**Adjustment of strain along [001] under uniaxial stress for a prescribed transverse strain of ZrHfO4 (Cmmm)**

At which strain along [001] under uniaxial stress does the transverse strain of ZrHfO4 (Cmmm) reach -0.55 %, within 0.05 %? This is determined by calculations with PET-OMat-S in UPET. No settings other than -1.6, -0.8, +0.8 and +1.6 % were considered in the calculations.

A first run is made at -0.8 %. It gives 0.26 %. The next run used +0.8 %, which gave -0.27 %. This setting was chosen on the side indicated by physics, since a crystal that is stretched in one direction usually shrinks across it and the preceding value was too high.

The target is estimated at about +1.65 % by a straight line through the two latest runs. The nearest setting that can be used is +1.6 %, and it gives -0.53 %. This value lies within the tolerance, so the search was concluded after three runs.